Selection by density of states near the Fermi level among crystals that contain titanium

Target for this search: a density of states near the Fermi level of 1.19 states/eV per atom, within 0.04 states/eV per atom, among 12 crystals that contain titanium. The candidates are calculated one by one with PBE in CP2K 2026.2. From previous calculations, the following values of the mean nearest-neighbour distance are known for the candidates.

<table>
<tr><th>candidate</th><th>structure</th><th>mean nearest-neighbour distance (Å)</th></tr>
<tr><td>TiNbAsC</td><td>R3m</td><td>2.31</td></tr>
<tr><td>TiW</td><td>CsCl type</td><td>2.75</td></tr>
<tr><td>TiTaC2</td><td>R3m</td><td>2.06</td></tr>
<tr><td>TiRu6Mo</td><td>P-6m2</td><td>2.68</td></tr>
<tr><td>Hf2Ti2NbC5</td><td>R3m</td><td>2.22</td></tr>
<tr><td>TiTaW2</td><td>P4mm</td><td>2.76</td></tr>
<tr><td>Ti3MoSi3Ge</td><td>Pm</td><td>2.50</td></tr>
<tr><td>HfTi2PbO6</td><td>P4/mmm</td><td>2.10</td></tr>
<tr><td>Ti2MoSi5Ge</td><td>Cm</td><td>2.64</td></tr>
<tr><td>HfTiGe2</td><td>R-3m</td><td>2.64</td></tr>
<tr><td>Ti2MoCN2</td><td>Imm2</td><td>2.11</td></tr>
<tr><td>Ti2NbCN2</td><td>P3m1</td><td>2.14</td></tr>
</table>

For crystals that contain titanium, previous results indicate that the density of states near the Fermi level is mostly higher when the mean nearest-neighbour distance is larger. This is used to order the candidates. For HfTiGe2, the first candidate, the calculation gave 0.27 states/eV per atom. Too low. Following the rule of thumb, TiTaW2 was chosen next for its larger mean nearest-neighbour distance of 2.76 Å, and it gave 1.17 states/eV per atom. The result matches the target of 1.19 states/eV per atom, so this is the crystal that was looked for. The search took two runs.